We look for the share of Hf replaced by Zr that brings the lattice parameter a of Hf3N4 (Fd-3m) to 9.1919 Å, with a tolerance of 0.0030 Å. Each run uses revPBE in SIESTA. For this task, you pick your runs from 0, 33.3, 66.7, 83.3 and 100 % and from nothing else.

The first run, at 100 %, gives 9.1997 Å.
The first value is too high, and the setting behind it already lies at the edge of the range. The remaining candidates all lie on one side, and 66.7 % comes next. It yields 9.1710 Å.
From a linear estimate, the target lies at about 91 %. You run the nearest setting, 83.3 %, which gives 9.1867 Å.
The target of 9.1919 Å lies between the results for 83.3 % and 100 %, which are neighbours among the available settings. Neither result falls within the tolerance, so the search ends without a match. The closest is 83.3 % with 9.1867 Å, and linear interpolation puts the target at about 90 %.